We search 11 crystals that contain nitrogen for a minimum direct gap of 3.620 eV, allowing 0.100 eV. One candidate at a time is calculated with GLLB-SC in GPAW. All calculations start from structures that had been relaxed with PBE.

For all candidates, the mean atomic mass is known in advance:

```
candidate,mean atomic mass (u)
Si4GeSnN8 (Pm),29.7
Al7GaN8 (P3m1),23.2
Hf2SnN4 (Imma),76.0
Ga5InN6 (Cm),45.6
Ga2B3As2N3 (Cm),36.4
ScGaN2 (C2/m),35.7
YGaN2 (I4_1/amd),46.7
Ca3Ga2N4 (C2/c),35.1
Ca2HN (P-3m1),23.8
Al2GaInN4 (Pm),36.8
YAl3N4 (Cmmm),28.2
```

The choice of candidate rests on a trend from earlier results for crystals that contain nitrogen. Those with a higher mean atomic mass mostly show a smaller minimum direct gap.

1. The first candidate is Ca2HN, with a minimum direct gap of 4.121 eV.
2. The result is too high. With a higher mean atomic mass of 29.7 u, Si4GeSnN8 is next and gives 4.531 eV.
3. The result for Si4GeSnN8 moved away from the target, against the rule of thumb. So the mean atomic mass is not all that counts, and the search goes on. Since that is too high, we choose Ga5InN6, with a higher mean atomic mass of 45.6 u, and obtain 2.084 eV.
4. Joining the last two results by a straight line gives a mean atomic mass of about 35.6 u. Among those left, ScGaN2, at 35.7 u, is nearest. Its result is 2.807 eV.
5. Below the target: the next choice is Ca3Ga2N4, with a lower mean atomic mass of 35.1 u, giving 3.632 eV.

That meets the tolerance. The search ends here after five runs.